## A target effective electron mass among crystals that contain indium

Which of 12 crystals that contain indium has an effective electron mass of 0.16 mₑ, within 0.01 mₑ? The effective electron mass is calculated for one candidate at a time with PBE+D3(BJ) in ABINIT 10.8.3.

Known band gaps from earlier calculations, one per candidate:

| candidate | band gap (eV) |
|---|---|
| Ga3InSe4 (P3m1) | 0.612 |
| AlGaIn4Se3S3 (Cm) | 1.296 |
| InH4NF4 (I4/mcm) | 4.116 |
| InSbTeSe2 (R3m) | 0.306 |
| In3Se2S (Cm) | 0.436 |
| In8Te2Se3S3 (Pm) | 0.443 |
| In8Se5S3 (P3m1) | 0.447 |
| Ga3InS4 (P3m1) | 1.267 |
| Ga4In4Se5S3 (P3m1) | 0.592 |
| In4Te2SeS (Cm) | 0.325 |
| GaInS2 (P-6m2) | 0.968 |
| In2SeS (P-3m1) | 0.560 |

Earlier calculations on crystals that contain indium show band gaps and effective electron masses rising mostly together: a larger band gap tends to come with a larger effective electron mass. The search relies on this.

For Ga4In4Se5S3, the first candidate, the calculated effective electron mass is 0.12 mₑ. To raise the value, the next choice has a larger band gap: GaInS2, with 0.968 eV, giving 0.16 mₑ. This crystal is the match, and the search concludes.